The question is at which strain along [110] under uniaxial stress the uniaxial stress of AlSb (zinc blende) reaches −1.25 GPa, within 0.10 GPa. We answer it with PBE+D3(BJ) calculations in VASP. The settings we can actually compute are -1.6, -0.8, +0.8 and +1.6 %, and no others.

The first calculation is at +1.6 %, and it gives 1.21 GPa. We are too high at the moment. We know that more stretching needs more tensile stress. That points to +0.8 %, which gives 0.61 GPa. Fit a straight line to the last two results and the target lands at roughly −1.68 %. At −1.6 %, the nearest setting, we get −1.29 GPa. This is close enough to −1.25 GPa, within the tolerance. The search ends after three runs.